### Finding a crystal with a target maximum zone-centre phonon frequency without LO shift among crystals that contain cobalt

Goal: find, among 11 crystals that contain cobalt, one with a maximum zone-centre phonon frequency without LO shift of 288.6 cm⁻¹ (±6.0 cm⁻¹). Each candidate is calculated in turn with r2SCAN in VASP.

Known mean atomic mass of each candidate:

| candidate | mean atomic mass (u) |
|---|---|
| TiCo2Sn (Heusler) | 71.11 |
| HfCo (CsCl type) | 118.71 |
| Al3Co (P4/mmm) | 34.97 |
| MnCo2Ge (Heusler) | 61.36 |
| CoAg (WC type) | 83.40 |
| AlCo (CsCl type) | 42.96 |
| CoGe (CsCl type) | 65.78 |
| TaCo2Ru (P4/mmm) | 99.97 |
| In2Co (P4/mmm) | 96.19 |
| CoNi3 (Cu3Au type) | 58.75 |
| CoMo (CsCl type) | 77.44 |

The choice uses a trend from earlier results for crystals that contain cobalt: where the mean atomic mass is higher, the maximum zone-centre phonon frequency without LO shift is mostly lower.

First up: Al3Co, giving 330.0 cm⁻¹. Since the value is too high, the next candidate is CoNi3, whose mean atomic mass is higher (58.75 u). Result: 284.5 cm⁻¹. It matches 288.6 cm⁻¹, which ends the search after two runs.